Goal: the share of Cl replaced by I at which KCl (rock salt) has an effective electron mass of 0.420 mₑ, within 0.006 mₑ. Calculations with PBE+D3(BJ) in CP2K 2026.2. Geometries come from an earlier relaxation with PBEsol. Only 0, 25, 50, 75 and 100 % are available as settings.

The first setting, 50 %, gives 0.388 mₑ. The value is below target. One run does not show which way to go, so 0 % is tried next, giving 0.446 mₑ. By a linear estimate the target lies at about 22 %. Next run at 25 %, the nearest setting: 0.418 mₑ. This is within tolerance, and the search ends after three runs.